Which strain along [11-20] under uniaxial stress gives the target volume per atom for K4CdP2 (R-3m)

I wanted to find the strain along [11-20] under uniaxial stress at which K4CdP2 (R-3m) had a volume per atom of 34.83 Å³, to within 0.03 Å³, and ran PBEsol calculations in the unnamed plane-wave code to find it. Runs were possible at -1.6, -0.8, 0, +0.8 and +1.6 % and at no other settings.

My first run was at 0 %. It gave 35.06 Å³. The result so far was too high, and stretching a crystal usually gives it more volume. That pointed to -0.8 % as the next setting, which gave 34.91 Å³. A linear estimate from the previous two points gave about -1.23 %. I ran the nearest available setting, -1.6 %, which gave 34.77 Å³. No setting hit the target. The results for -1.6 % and -0.8 %, which are neighbours among the available settings, bracketed 34.83 Å³, but neither was within the tolerance. The closest was -1.6 % at 34.77 Å³, and a straight line between the two results reaches the target at about -1.26 %.

Here are all the runs described above, in the order I ran them:

\begin{tabular}{lr}
\hline
strain (\%) & volume per atom (Å³) \\
\hline
0 & 35.06 \\
-0.8 & 34.91 \\
-1.6 & 34.77 \\
\hline
\end{tabular}